A search among crystals of four elements for a chosen formation energy

In this section I look among 14 crystals of four elements for one whose formation energy is -2.133 eV/atom, to within 0.080 eV/atom. Each candidate was calculated in turn with PBE, using VASP 6.6.1.

The table below gives the mean atomic mass of every candidate, which was known before the search began.

```
candidate     structure  mean atomic mass (u)
BaRu2SnO6        P4/mmm                    55
Ba3SrCl4O2           Cm                    67
Zr18FeCo4Si4         Pm                    76
TaV4RuO12          Cmmm                    38
In5SbAs2P2          R3m                    91
NaAgAuAs           Amm2                   101
ZrHfW2Si2         P-62m                   116
La2Mn2N3Cl3       P-6m2                    54
BaSrGe2O6        P4/mmm                    47
Ta4Co2WMo        P4/nmm                   140
LaRu2BiO6            R3                    65
Hf2V2SiGe          P4mm                    93
Hf2NbMoSi4         Pmmm                    82
VPbSeO2          P4/mmm                    74
```

For crystals of four elements, previous results indicate that the formation energy is mostly higher when the mean atomic mass is higher. This tells me which candidate to take next.

The first candidate is Hf2NbMoSi4, with a formation energy of -0.282 eV/atom. Since the value exceeds the target, the next candidate should have a lower mean atomic mass. I chose TaV4RuO12 (38 u) and obtained -2.265 eV/atom. The straight line through the previous two points meets the target at a mean atomic mass near 41 u. I chose BaSrGe2O6, at 47 u, as the nearest remaining candidate and found -2.114 eV/atom. With this, I have found the crystal sought. The search took three runs.